Determination of the strain along [1-100] under uniaxial stress at which ScV2BrN2 (P-6m2) attains a prescribed volume per atom

This problem asks for the strain along [1-100] under uniaxial stress that brings the volume per atom of ScV2BrN2 (P-6m2) to 13.021 Å³, within 0.020 Å³. Each run is a PBEsol calculation in VASP. The settings for which runs can be made are limited to 0, +1.5, +3 and +4.5 %. Values between or beyond these cannot be calculated.

Starting at 0 %, the calculation gives 12.655 Å³. The current value is too low. It is known that stretching a crystal usually gives it more volume, so the search continues with +1.5 %, which yields 12.779 Å³. Taking the last two runs and assuming a straight line, the target is expected near +4.4 %. The nearest possible setting is +4.5 %, and it gives 13.029 Å³. This result is acceptable within the tolerance, which ends the search.

A complete list of the runs, given in the order in which they were performed, is provided in the table below.

| strain (%) | volume per atom (Å³) |
|---|---|
| 0 | 12.655 |
| 1.5 | 12.779 |
| 4.5 | 13.029 |